## Screening films that contain silicon for a chosen electron affinity

I searched 15 films that contain silicon for one with an electron affinity of 3.56 eV, allowing 0.10 eV either way. The electron affinity of each candidate came from a separate r2SCAN calculation in the unnamed plane-wave code. The table below lists the band gap for each candidate, as known from earlier calculations.

\begin{tabular}{lrrr}
\hline
candidate & crystal structure & film & band gap (eV) \\
\hline
AlSiP3(001) & Pnma & 12.1 Å & 0.655 \\
Cu2SiS3(100) & Cmc2\_1 & 16.2 Å & 1.746 \\
SiGe(001) & C2/c & 9.6 Å, H-capped & 0.675 \\
Si3Ge2(001) & C2/m & 5.4 Å, H-capped & 2.425 \\
MgSiN2(11-20) & P3m1 & 7.7 Å & 2.134 \\
Lu2Si3N4O3(100) & P-42\_1m & 7.6 Å & 1.658 \\
Si2Sn(101) & I4\_1/amd & 8.0 Å, H-capped & 0.964 \\
Ag2HgSiTe4(100) & I-42m & 6.3 Å & 1.220 \\
Si4GeC(110) & P-1 & 13.8 Å & 0.245 \\
SiGeO4(010) & Cmmm & 15.3 Å & 3.093 \\
LiSiNO(100) & Pca2\_1 & 10.5 Å & 4.144 \\
CdSiP2(110) & I-42d & 6.0 Å & 0.849 \\
Si3Ge(100) & C2 & 10.1 Å, H-capped & 0.583 \\
Al8SiSnC4(11-20) & – & 7 Å, Sn at the surface & 0.252 \\
Sc2TiSiO7(010) & Cm & 4.3 Å & 3.703 \\
\hline
\end{tabular}

The choice is guided by earlier results for films that contain silicon: in those, a larger band gap mostly came with a smaller electron affinity.

The search begins with Si3Ge(100). Its electron affinity is 3.78 eV. Too high, so the next choice is a crystal whose band gap is larger. That is Si2Sn(101), at 0.964 eV, and it comes out at 3.61 eV. That is close enough to 3.56 eV, so the search stops with this crystal.